Aim of these runs: find the biaxial strain in the (001) plane at which the density of NiPt3Si4 (Pmc2_1) comes to 10.522 g/cm³ within 0.020 g/cm³. Method: PBE, program: SIESTA 5.4.2. My calculations are restricted to -1.5, -0.75, 0, +0.75 and +1.5 %, so the answer has to come from those runs.

First run at 0 %: 10.675 g/cm³. Stretching a crystal usually lowers its density. With the current value too high, that points me to +1.5 %, and the run there gives 10.518 g/cm³. That is within the tolerance, so I stop here after two runs.